### Sc2GaInO6 (P-3m1): biaxial strain in the (0001) plane required for a given effective hole mass

The biaxial strain in the (0001) plane at which the effective hole mass of Sc2GaInO6 (P-3m1) equals 0.75 mₑ, to within 0.01 mₑ, is found by calculations in VASP with PBEsol. Admissible settings: -1.6, -0.8, 0, +0.8 and +1.6 %. No intermediate values can be computed.

A first calculation at 0 % returns 0.68 mₑ. Too low. To find the direction, a second run follows at −0.8 %, with the result 0.71 mₑ. A line through the last two points meets the target at about −1.87 %. The run at −1.6 %, the nearest setting, yields 0.75 mₑ. The deviation from the target 0.75 mₑ is within the tolerance. The search ends here.